For BaSe (rock salt), we are looking for the pressure that gives a mean nearest-neighbour distance of 3.313 Å within 0.005 Å. Each run is a PET-OMat-S calculation in UPET. For now, the set of settings we can run is limited to 0, 1, 2 and 4 GPa.

First up is the run at 0 GPa, which gives 3.344 Å. Our current value is too high, and pressure usually brings the atoms closer together. That tells us which side to search, so the next setting was 1 GPa, giving 3.314 Å. We are now within the tolerance of the target, so no further runs are needed. In total the search took two runs.